Sought: the share of Fe replaced by Ni that brings the film height of FeS (single layer) to 2.457 Å, within 0.002 Å. Each run uses PBE in GPAW. Runs are restricted to 0, 50, 75 and 100 %, and the search is confined to these settings.

At 100 %, the first calculation gives 2.300 Å.

Since the first run already used an end setting and fell short, the remaining candidates all lie on one side of it. Of these, 50 % was tried next and gave 2.450 Å.

Right direction, too small a step. The next run, at 0 %, gives 2.456 Å.

This is within the tolerance. The search is complete after three runs.